**A crystal with a chosen minimum direct gap, picked from crystals of two elements**

This entry searches 11 crystals of two elements for one with a minimum direct gap of 2.224 eV, within 0.200 eV. Candidates are calculated one by one with r2SCAN in GPAW 26.7.0. The crystal structures come from an earlier relaxation with PBEsol. Known mean atomic mass for each candidate:

| candidate | structure | mean atomic mass (u) |
|---|---|---|
| Si3N4 | I-43d | 20 |
| GaP | wurtzite | 50 |
| BN | zinc blende | 12 |
| CeO2 | rutile | 57 |
| SnO2 | P6_3/mmc | 50 |
| Si3Ge13 | P3m1 | 64 |
| AlN | zinc blende | 20 |
| Si5Ge3 | P-4m2 | 45 |
| PbF2 | P4_12_12 | 82 |
| GaN | zinc blende | 42 |
| BeTe3 | P-42_1m | 98 |

For crystals of two elements, earlier results indicate that the minimum direct gap is mostly smaller where the mean atomic mass is higher. The search uses this to decide which candidate to try.

Starting with Si3N4 gives a minimum direct gap of 4.941 eV. Too high. Next is a crystal with a higher mean atomic mass, Si5Ge3 at 45 u. Result: 0.825 eV. Linear estimate: a mean atomic mass of about 37 u. Nearest remaining candidate: GaN, with 42 u. Result: 2.348 eV. This is the crystal searched for. The search ends.